# Finding the biaxial strain in the (0001) plane that gives SiGe (P3m1) a chosen volume per atom

In this part I wanted to find out at which biaxial strain in the (0001) plane the volume per atom of SiGe (P3m1) reaches 22.8 Å³, within 0.1 Å³. To answer this I ran calculations with MACE-MPA-0 in MACE. My calculations are limited to the settings 0, +1, +2 and +3 %.

My first run, at 0 %, gave 21.8 Å³.
The value so far was too low. Since stretching a crystal usually gives it more volume, I moved to +1 %, which gave 22.1 Å³.
I drew a straight line through my last two results, which crosses the target near +3.3 %. The nearest setting available was +3 %, giving 22.8 Å³.
That is close enough to the target of 22.8 Å³, and the search ended after three runs.